Calculations with GFN1-xTB in tblite are used to locate the biaxial strain in the (110) plane at which the volume per atom of Al3GaIn2P6 (P-4m2) reaches 22.583 Å³ to within 0.030 Å³. Runs are limited to -3, -2, -1 and 0 %, and no intermediate settings are available.

A first calculation is made at 0 % and gives 23.026 Å³. So far the value is too high. It is known that stretching a crystal usually gives it more volume. The search therefore moves to -1 %, which gives 22.817 Å³.

From the last two runs, a linear estimate puts the target at roughly -2.1 %. The run at -2 %, the nearest available setting, gives 22.596 Å³. With this, the target of 22.583 Å³ is met within the tolerance, and the search stops here.

All runs mentioned in this section appear in the table that follows, arranged in the order of their execution.

| strain (%) | volume per atom (Å³) |
|---|---|
| 0 | 23.026 |
| -1 | 22.817 |
| -2 | 22.596 |